The target is a mean nearest-neighbour distance of 1.967 Å, within 0.020 Å, and the candidates are 11 crystals of space group P2_1 that contain nitrogen. Calculations with PET-OMAD-S in UPET 0.3.1 are run for one of them at a time. The following table shows the mean atomic mass, which is known for every candidate.

| candidate | mean atomic mass (u) |
|---|---|
| Mg2SiGeN4 | 26 |
| ZnTeH4N2 | 28 |
| Pt2AsN3 | 85 |
| ZnH4SN2 | 16 |
| Cd2SiGeN4 | 48 |
| MgZnSi2N4 | 25 |
| Al2GaPN2 | 30 |
| ZnH4SeN2 | 22 |
| SiGeN2O | 29 |
| Zn3MoN4 | 44 |
| YAlGaN3 | 38 |

We are guided by earlier results for crystals of space group P2_1 that contain nitrogen, in which those with a higher mean atomic mass mostly show a larger mean nearest-neighbour distance.

1. For MgZnSi2N4, the first candidate, the mean nearest-neighbour distance is 1.821 Å.
2. We are below the target, so we move to a higher mean atomic mass and take YAlGaN3 (38 u). The result is 1.958 Å.

The search is complete after two runs, since this crystal meets the requirement.